The aim is to find, among 15 crystals that contain zirconium, a crystal whose minimum direct gap is 1.5 eV to within 0.1 eV. Candidates were calculated one after another using r2SCAN+rVV10 in VASP. Before these calculations, all structures were relaxed with PBE+D3(BJ).

The known mean atomic masses of the candidates are as follows.

| candidate | structure | mean atomic mass (u) |
|---|---|---|
| ZrSnS4 | P3m1 | 56 |
| Zr3HfSe6S2 | Pm | 83 |
| ZrHf2S6 | P-3m1 | 71 |
| ZrHfTi2O8 | Pmm2 | 41 |
| ZrPtS4 | C2/m | 69 |
| ZrHf3Se4S4 | P3m1 | 89 |
| ZrHf2Se4S2 | Cm | 92 |
| Zr3Se2S4 | C2/m | 62 |
| ZrSn3S8 | C2/m | 59 |
| ZrHf2TiS8 | P2/m | 63 |
| ZrSe2 | CdI2 type | 83 |
| ZrHfSe2S2 | P3m1 | 82 |
| ZrS2 | P6_3mc | 52 |
| ZrHfS4 | P-3m1 | 66 |
| ZrCl4 | P2/c | 47 |

Within crystals that contain zirconium, the mean atomic mass and the minimum direct gap have mostly moved in opposite directions in earlier results, those with a higher mean atomic mass having a smaller minimum direct gap. The next candidate is chosen accordingly. For ZrHf3Se4S4, the first candidate, the calculated minimum direct gap is 0.9 eV. To raise the result, a candidate with a lower mean atomic mass is needed. ZrHfSe2S2, at 82 u, gives 1.5 eV. Since the value is within the tolerance, this crystal is identified as the one sought, and no further candidates need to be examined.